The task is to pick out, from 15 crystals that contain germanium, a crystal whose band gap is 2.604 eV within 0.200 eV. Candidates are run one after another with HSE06@PBE in GPAW. The crystal structures used here come from relaxations done with PBE.

The table gives the mean atomic mass of every candidate, already known before the search.

| candidate | structure | mean atomic mass (u) |
|---|---|---|
| HfSi2GeO8 | P2/m | 36.27 |
| Ge5SnN8 | R-3m | 42.42 |
| MgZnGe2O6 | Pmc2_1 | 33.09 |
| SiGe2SnO8 | Pm | 35.00 |
| ZrSi2GeO8 | P2/m | 29.00 |
| Zn2GeP2I2 | C2 | 74.16 |
| HfSi4GeN8 | R3m | 33.97 |
| GeS2 | Fdd2 | 45.58 |
| SiGe3O8 | P2/m | 31.16 |
| Cs2GePbI6 | P4/mmm | 130.71 |
| HfGeO4 | P2_1 | 52.52 |
| Si7Ge8Sn | Cm | 56.02 |
| GaAuGeTe2Se2 | C2 | 107.50 |
| SiGeO4 | P6_3 | 27.45 |
| HfGe5N8 | F-43m | 46.69 |

Past results for crystals that contain germanium: where the mean atomic mass is higher, the band gap is mostly smaller. Choosing candidates on that basis.

Run 1: Ge5SnN8, with a band gap of 2.165 eV. Result below target. Next candidate HfSi4GeN8, whose mean atomic mass of 33.97 u is lower. It gives 2.733 eV. This is the crystal sought (target 2.604 eV). Search stopped after two runs.